Which of 9 crystals that contain cadmium has a shear modulus of 38.51 GPa, to within 3.00 GPa? To answer this, the shear modulus is calculated for one candidate at a time, with SevenNet-0+D3(BJ) in SevenNet. For each candidate, the formation energy is already known from previous calculations. These values are collected below.

| candidate | structure | formation energy (eV/atom) |
|---|---|---|
| CdHg5Se3S3 | Pm | −0.26 |
| Cs2CdS2O6 | R-3m | −1.65 |
| MnZnCd2Te4 | Cm | −0.29 |
| Mg4ZnCdO6 | P2/m | −2.29 |
| ZnCdSiGeO6 | R3 | −1.87 |
| Mg10ZnCdO12 | P-1 | −2.57 |
| Mg2CdSnO4 | Pm | −1.86 |
| CdO | zinc blende | −1.04 |
| Mg2ZnCdS4 | P3m1 | −1.12 |

Earlier results for crystals that contain cadmium show that those with a higher formation energy mostly have a lower shear modulus. This guides the choice of the next candidate.

The search begins with Cs2CdS2O6, for which the calculation gives 8.22 GPa. As the result lies below the target, the next choice is Mg10ZnCdO12, with a lower formation energy of −2.57 eV/atom. It gives 84.99 GPa. Assuming a straight line through the last two results gives an estimated formation energy of −2.01 eV/atom. Of the candidates still open, ZnCdSiGeO6, with −1.87 eV/atom, is closest. It gives 50.87 GPa. The last two results, taken on a straight line, point to a formation energy of about −1.62 eV/atom. We therefore take Mg2CdSnO4, whose formation energy of −1.86 eV/atom is nearest, and obtain 39.15 GPa. Since this agrees with 38.51 GPa, the crystal sought has been found, after four runs.